Matching a target formation energy within crystals of space group P1

Among 14 crystals of space group P1, we look for a formation energy of -2.56 eV/atom, within 0.10 eV/atom, by computing one candidate at a time with r2SCAN in VASP.

The table below gives the mean nearest-neighbour distance of every candidate from earlier calculations.

\begin{tabular}{lr}
\hline
candidate & mean nearest-neighbour distance (Å) \\
\hline
AlGa2In3Sb6 & 2.700 \\
Zn2Ag4Si2S7O & 2.155 \\
Cd4Si3GeAs4P4 & 2.364 \\
CdHg4Te4Se & 2.762 \\
Sc2TaNbO8 & 1.944 \\
TaV3O10 & 1.746 \\
GeSnTeS3 & 2.320 \\
Zn4SiGeSn2N8 & 1.894 \\
AlIn3As2P2 & 2.476 \\
Al7GaP4N4 & 2.024 \\
Na4MgZnSi2O8 & 1.834 \\
Al3Ga5P4N4 & 2.041 \\
Zn2Ag4Si2S5O3 & 2.018 \\
Na3AgGe2S6 & 2.361 \\
\hline
\end{tabular}

We select candidates using earlier results for crystals of space group P1, in which a larger mean nearest-neighbour distance mostly accompanies a higher formation energy. We start with Cd4Si3GeAs4P4 and obtain a formation energy of -0.22 eV/atom. This is too high, so we turn to a crystal with a smaller mean nearest-neighbour distance: TaV3O10, with a mean nearest-neighbour distance of 1.746 Å, gives -2.62 eV/atom. The crystal thus meets the target of -2.56 eV/atom, and no further candidate is needed.